This part of the data set asks at which pressure the change in volume per atom of WSe2 (P6_3/mmc) reaches -2.669 %, within 0.100 %. The answer comes from calculations with GFN1-xTB in tblite 0.8.0. Within this data set, results can only be looked up at 0.5, 1, 1.5 and 2 GPa.

At 1 GPa, the first calculation gives -1.852 %. That is too high, but one result alone does not tell which way to move. So the next run is at 2 GPa, which gives -3.402 %. A linear estimate from the last two runs gives about 1.53 GPa. The next run is therefore at 1.5 GPa, the nearest available setting, and the result is -2.670 %. This meets the target of -2.669 % within the tolerance. The search took three runs in total.